We look for an elastic constant C44 of 13.9 GPa, within 2.0 GPa, among 10 crystals of space group P4/mmm that contain oxygen. Each candidate is calculated in turn with PBEsol in VASP.

The table below collects the formation energy for every candidate, as found in earlier calculations.

```
candidate	formation energy (eV/atom)
SrCaTi2O6	-3.2501
SrZrSeO2	-2.6026
Sr2InSbO6	-2.1704
NaLaZr2O6	-3.2509
YBi2ClO4	-2.1407
Sr2ScTaO6	-3.2444
BaZrSeO2	-2.5610
SiGePb6O2	-0.1409
Ca2ZrTiO6	-3.2009
CaZrSeO2	-2.5539
```

To choose among the candidates, we use what earlier results show for crystals of space group P4/mmm that contain oxygen: a higher formation energy mostly comes with a lower elastic constant C44.

1. Candidate 1 is CaZrSeO2. The calculation gives 27.4 GPa.
2. Above the target. Next is Sr2InSbO6, with a formation energy of -2.1704 eV/atom, which is higher. The calculation gives 36.9 GPa.
3. Sr2InSbO6 does not follow the rule of thumb: its result is further from the target. Other factors besides formation energy play a part, so we go on. Since the value lies above the target, we take YBi2ClO4, whose formation energy is higher at -2.1407 eV/atom. Its result is 22.8 GPa.
4. That is above the target, so the next candidate has a higher formation energy: SiGePb6O2, at -0.1409 eV/atom. It gives 15.0 GPa.

Since this lies within the tolerance, the search ends with this crystal.